### Worked exercise: searching nitrogen-doped crystals for a given gap between filled and empty levels

We are given 16 nitrogen-doped crystals. We look for one whose gap between filled and empty levels equals 0.31 eV to within 0.07 eV. Each candidate is calculated separately with r2SCAN in the unnamed plane-wave code. The table lists the change in volume per atom of each candidate. These values come from earlier calculations.

```
candidate    crystal structure                     defect  change in volume (%)
Ba2LaRuO6                  P-1  N-doped, cell of 40 atoms                  0.39
AgSbS                     Pnma  N-doped, cell of 24 atoms                 -3.80
Zr2HfTiO8                   P2  N-doped, cell of 48 atoms                  0.45
Na4SeSO8                  F222  N-doped, cell of 28 atoms                  1.29
CaNi4O8                   R-3m  N-doped, cell of 26 atoms                 -1.01
HfO2                      Pbca  N-doped, cell of 48 atoms                  0.32
Ti3O                     P-31c  N-doped, cell of 48 atoms                  0.09
HfSi5C6                     Pm  N-doped, cell of 24 atoms                 -0.88
CuPb2TeO6                 I4/m  N-doped, cell of 50 atoms                  1.28
MnIn2O4                 spinel  N-doped, cell of 28 atoms                 -0.76
Ba3SrMo4O16                 P1  N-doped, cell of 48 atoms                  0.35
MnAlO3                     P-1  N-doped, cell of 30 atoms                 -0.85
AlIn5As2P4                  Cm  N-doped, cell of 36 atoms                 -2.92
Si5SnC6                   P3m1  N-doped, cell of 48 atoms                 -0.45
Cu2GeTeS2                 Imm2  N-doped, cell of 30 atoms                 -3.00
MgSc2GeO6               P2_1/c  N-doped, cell of 40 atoms                  0.83
```

We can use a trend found in earlier results for nitrogen-doped crystals. In these crystals, the gap between filled and empty levels is mostly larger where the change in volume per atom is larger. That guides our choice.

A first calculation for N-doped Ba3SrMo4O16 yields a gap between filled and empty levels of 1.19 eV. This is too high. So we choose a crystal with a smaller change in volume per atom: N-doped CaNi4O8, with -1.01 %. It gives 0.00 eV. A straight line through the last two results puts the target at a change in volume per atom of about -0.66 %. Of the remaining crystals, N-doped MnIn2O4 comes nearest, with -0.76 %. It gives 0.34 eV. The result agrees with the target 0.31 eV within the tolerance. The search ends with this crystal after three runs.